### Target minimum direct gap search in crystals that contain nitrogen

Which of 14 crystals that contain nitrogen has a minimum direct gap of 3.19 eV, within 0.10 eV? The minimum direct gap is calculated with RPBE in SIESTA, one candidate at a time. Before the calculations, each structure was relaxed with PBEsol.

The table below lists the mean atomic mass of each candidate, which is already known.

| candidate | structure | mean atomic mass (u) |
|---|---|---|
| YGa3In2N6 | P3m1 | 50.98 |
| AlGaIn4N6 | P3m1 | 53.34 |
| ZnSiN2 | R-3m | 30.37 |
| ZnGeN2 | P2_1/c | 41.51 |
| Y6AlInN8 | C2/m | 49.21 |
| Sc2AlN3 | C2/c | 26.49 |
| Zr3Si2GeN8 | Pm | 36.75 |
| BN | wurtzite | 12.41 |
| Ga3In2BN6 | P3m1 | 44.47 |
| ScGa3In2N6 | P3m1 | 47.32 |
| Ga2InBN4 | Cm | 40.14 |
| YSc2InN4 | I4/mmm | 43.71 |
| Ta3N5 | Cmcm | 76.61 |
| ScInN2 | C2/m | 46.95 |

For crystals that contain nitrogen, a higher mean atomic mass has mostly gone with a smaller minimum direct gap in earlier results. The choice is guided by that. For ScGa3In2N6, the first candidate, the minimum direct gap is 0.87 eV. With the value too low, ZnSiN2 is tried next for its lower mean atomic mass of 30.37 u. Result: 3.22 eV. This is the crystal that was looked for. It meets 3.19 eV, and the search needed two runs.